Sought: the strain along [110] under uniaxial stress at which the volume per atom of InMo4Se8 (F-43m) reaches 21.89 Å³, within 0.02 Å³. This is answered by calculations with PET-OMat-S in UPET. No settings other than -1.5, 0, +1.5 and +3 % are available for runs.

First, 0 % is tried, giving 21.76 Å³. The value so far is too low. Since stretching a crystal usually gives it more volume, +1.5 % was run next. It gave 21.88 Å³. The target is reached within the tolerance, and the search is stopped.